### Finding the pressure that gives CdSnSe2 (P-6m2) the wanted volume per atom

For CdSnSe2 (P-6m2), I'm looking for the pressure that gives a volume per atom of 29.188 Å³ ± 0.600 Å³, using rVV10 in the unnamed code. The settings we could run are 0, 1.5, 3 and 6 GPa. Nothing in between was computed.

Starting at 6 GPa gives 28.201 Å³. Pressure lowers the volume per atom. Given that the value is too low, 1.5 GPa is the sensible next setting, and it gives 32.574 Å³. The results at 1.5 GPa and 6 GPa bracket the target. The run at 3 GPa, which lies between them, gives 31.005 Å³. No setting hits the target. 3 GPa and 6 GPa are neighbours and their results bracket 29.188 Å³, yet both fall outside the tolerance. Best of the two is 6 GPa at 28.201 Å³. Interpolating linearly, the target would be reached near 4.9 GPa.